The aim here is to find the share of Hf replaced by Ta at which the lattice parameter a of ZrHf (WC type) equals 3.210 Å to within 0.001 Å. The calculations use PBE as implemented in VASP. Calculations are available only at 0, 5.56, 8.33 and 12.5 %.

The first run, at 0 %, gives 3.214 Å. A value that is too high at the extreme setting of the range leaves only one direction open. The search continued with 8.33 % and obtained 3.204 Å. From a linear estimate through the last two points, the target lies at about 3.3 %. The next run therefore uses 5.56 % and gives 3.209 Å. This lies within the tolerance, and the search ends after three runs.

For reference, the runs described above are listed below in the sequence in which they were made.

| share replaced (%) | a (Å) |
|---|---|
| 0 | 3.214 |
| 8.33 | 3.204 |
| 5.56 | 3.209 |